# Screening of crystals that contain iron for a given transverse speed of sound

Objective: a transverse speed of sound of 1.922 km/s ± 0.020 km/s among 9 crystals that contain iron. Method: EAM in LAMMPS 22 Jul 2025, one candidate per run.

For guidance, the mean atomic mass of each candidate is known and tabulated here.

```
candidate    structure  mean atomic mass (u)
Fe2Ni9Pt         P-3m1                 69.58
Fe3Co4Ni4Pt       Pmm2                 69.43
Fe2Co2Ni           R3m                 57.65
FeCoPt            P3m1                103.29
FeCu            P4/mmm                 59.70
Fe2CoAg           Pmmm                 69.62
FePd             P-3m1                 81.13
FeNi2Pt           R-3m                 92.08
Fe2Pd            P-6m2                 72.70
```

Earlier results for crystals that contain iron show that those with a higher mean atomic mass mostly have a lower transverse speed of sound. This guides the choice of candidates.

1. The search begins with Fe2Ni9Pt, for which the result is 2.641 km/s.
2. Too high. Moving to a higher mean atomic mass, FeCoPt (103.29 u) is calculated and yields 1.862 km/s.
3. The value falls short of the target. Next is FeNi2Pt, which has a lower mean atomic mass (92.08 u). Result: 2.013 km/s.

Result of three runs: the target of 1.922 km/s was not reached. According to the data collected and the rule used to choose candidates, the wanted crystal should have its mean atomic mass between 92.08 u and 103.29 u. No untried candidate lies in that interval. The nearest value was 1.862 km/s, for FeCoPt.